Matching a set value of density of states near the Fermi level in a screen of crystals that contain manganese

Among 10 crystals that contain manganese, one with a density of states near the Fermi level of 0.61 states/eV per atom, within 0.02 states/eV per atom, was sought. The density of states near the Fermi level was calculated for one candidate at a time with VASP 6.6.1 at the PBEsol level. From earlier calculations, the following values of volume per atom are available for the candidates.

| candidate | volume per atom (Å³) |
|---|---|
| MnNiSe2 (P-3m1) | 15.830 |
| Mn3Pd3AsP2 (P-6) | 13.939 |
| EuScMn4P4 (P2/m) | 15.384 |
| RbMn2AsSe (I-4m2) | 27.053 |
| MnCuTeSe (R3m) | 18.941 |
| Mn2SbAs (P-6m2) | 16.858 |
| MnAu5 (Cmmm) | 16.568 |
| MnFeGe (P6_3/mmc) | 12.162 |
| NbMnSi (P-62m) | 13.393 |
| MnPdS2 (Pmm2) | 18.226 |

Earlier results for crystals that contain manganese show that those with a larger volume per atom mostly have a lower density of states near the Fermi level. This is used to guide the choice of candidates. MnCuTeSe was calculated first, yielding a density of states near the Fermi level of 0.32 states/eV per atom. A result below the target was obtained, so NbMnSi was selected, having a smaller volume per atom of 13.393 Å³. The calculation gave 0.68 states/eV per atom. A linear estimate from the last two results placed the target at a volume per atom of about 14.472 Å³. The nearest candidate left was Mn3Pd3AsP2 (13.939 Å³), which gave 0.74 states/eV per atom. The result for Mn3Pd3AsP2 moved away from the target, contrary to the rule of thumb. The volume per atom is therefore not the only factor, and the search was continued. Since the last result was too high, a candidate with a larger volume per atom was taken. For Mn2SbAs (16.858 Å³), 0.63 states/eV per atom was obtained. This crystal is therefore the one that was sought, and the search is ended.